### The biaxial strain in the (001) plane that gives Al3SbAsP (Cm) a chosen mean nearest-neighbour distance

The task is to find a biaxial strain in the (001) plane for Al3SbAsP (Cm). At that biaxial strain in the (001) plane, the mean nearest-neighbour distance should be 2.4788 Å, within 0.0020 Å. Calculations with SevenNet-l3i5 in SevenNet answer this. The settings at which a calculation may be performed are restricted to 0, +1.5, +3 and +4.5 %.

The first run is at 0 %. It gives 2.4666 Å. So far the result was too low. It is known that stretching a crystal usually moves its atoms apart. That pointed to +1.5 % as the next setting. The run gave 2.4785 Å. The target is 2.4788 Å, and this is within the tolerance. We stop here.